A crystal with an elastic constant C12 of 54 GPa, within 4 GPa, was sought among 12 crystals that contain magnesium. The elastic constant C12 was calculated for one candidate after another with r2SCAN in VASP 6.6.1. From earlier calculations, the following values of formation energy are available for the candidates:

| candidate | structure | formation energy (eV/atom) |
|---|---|---|
| MgSiP2 | I-42d | -0.53 |
| KMgBiH6 | P3m1 | 0.09 |
| MgTiGaIr | F-43m | -0.66 |
| Mg2C | antifluorite | 0.11 |
| RbMgBi | P4/nmm | -0.62 |
| Mg2AlCuTe4 | I-42m | -0.72 |
| Mg3Hg2Te5 | I-4m2 | -0.70 |
| MgAgF3 | cubic perovskite | -2.79 |
| MgHgGe2As4 | I-4 | -0.19 |
| Mg3CdO4 | Pm-3m | -2.44 |
| CaMg2Sb2 | P-3m1 | -0.88 |
| MgCd3Se2S2 | R3m | -0.96 |

The candidates were chosen with the help of earlier results for crystals that contain magnesium, in which a higher formation energy mostly goes together with a lower elastic constant C12.

The search was started with MgHgGe2As4, which gave 47 GPa.

To bring the result up, MgSiP2 was taken next, as its formation energy of -0.53 eV/atom is lower. It gave 55 GPa.

With this value the target of 54 GPa is reached within the tolerance, and this crystal was taken as the answer after two runs.